### Finding the biaxial strain in the (0001) plane at which MgGeN2 (R3m) reaches a target volume per atom

Calculations with PBEsol in VASP are used to find the biaxial strain in the (0001) plane at which the volume per atom of MgGeN2 (R3m) equals 11.92 Å³ to within 0.03 Å³. Only the settings -0.75, 0, +0.75 and +1.5 % were available for the runs.

The first run, at +1.5 %, gives 12.26 Å³. It is known that stretching a crystal usually gives it more volume. With the present value too high, the next run therefore uses 0 %, which yields 11.97 Å³. The last step went the right way but not far enough, so the next run is at -0.75 %, further on. It gives 11.83 Å³. The search ends without a match. Between -0.75 % and 0 %, which are neighbours among the available settings, the result passes the target of 11.92 Å³, yet both values stay outside the tolerance. Of the two, 0 % comes closest, at 11.97 Å³, and linear interpolation places the target near -0.27 %.

For reference, every run discussed in this section is collected in the following table in chronological order.

```json
[
  {"strain (%)": 1.5, "volume per atom (Å³)": 12.26},
  {"strain (%)": 0, "volume per atom (Å³)": 11.97},
  {"strain (%)": -0.75, "volume per atom (Å³)": 11.83}
]
```